Which of 14 crystals that contain tellurium has an effective hole mass of 3.55 mₑ, within 0.06 mₑ? We calculate the effective hole mass with PBE in VASP 6.6.1, one candidate at a time. Earlier calculations give the band gap for every candidate, as shown in the following table.

| candidate | band gap (eV) |
|---|---|
| RbInTe2 (I4/mcm) | 1.123 |
| Zn3Be2Te3SeS (Pm) | 0.633 |
| Zn2Cd2TeSe3 (Fmm2) | 0.605 |
| Mg4PTe2Br (Pmm2) | 1.299 |
| Zn3Cd4Te6Se (R3m) | 0.460 |
| Zn4CdTe5 (I-4m2) | 0.906 |
| GaInTeS (C2) | 0.662 |
| Mg4Te3Se (P3m1) | 1.948 |
| Bi2Te3 (Pnma) | 0.584 |
| TeO2 (P2_12_12_1) | 2.893 |
| Bi2TeS2 (I4_1md) | 1.379 |
| Pb6Te5O (C2/m) | 0.664 |
| KLaTeS (R3m) | 1.755 |
| Cd6TeSe4S (Cm) | 0.346 |

Among crystals that contain tellurium, earlier results suggest that the effective hole mass is mostly larger when the band gap is larger. The search makes use of this trend. A first calculation for Pb6Te5O gives 0.19 mₑ. Since the result is below the target, we look for a larger band gap. TeO2, at 2.893 eV, gives 3.51 mₑ. The search ends here, as this crystal matches what we were looking for.